Using LDA in VASP 6.6.1, the effective hole mass of 10 crystals that contain tellurium is calculated one at a time until one comes to 0.17 mₑ, within 0.02 mₑ. We already have the minimum direct gap of each candidate from earlier calculations. I have listed them here:

| candidate | structure | minimum direct gap (eV) |
|---|---|---|
| Li5InTeN2 | P4/mmm | 0.941 |
| Zn4CdTe5 | I-4m2 | 1.085 |
| Zn3BeCd4Te8 | Pm | 0.976 |
| WMoTe2Se2 | P-6m2 | 0.900 |
| Mg5CdTe6 | C2 | 1.132 |
| TiZnTeO6 | Cm | 2.020 |
| SnTeO4 | Cmmm | 1.830 |
| Zn4TeSe3 | Cm | 0.825 |
| Zn4TeSe2S | Amm2 | 0.562 |
| Mg2Hg2Te2SeS | Pmm2 | 0.413 |

The choice was guided by earlier results for crystals that contain tellurium, where those with a larger minimum direct gap mostly had a larger effective hole mass.

1. The first candidate was WMoTe2Se2, with an effective hole mass of 0.72 mₑ.
2. The result lies above the target. The next candidate was Zn4TeSe2S, with a smaller minimum direct gap of 0.562 eV, and it gave 0.21 mₑ.
3. The linear estimate from the last two results is a minimum direct gap of about 0.535 eV. The remaining candidate nearest to that is Mg2Hg2Te2SeS, at 0.413 eV, and it gave 0.16 mₑ.

That matches the target of 0.17 mₑ within the tolerance, so this is the crystal I was looking for. It took three runs to find it.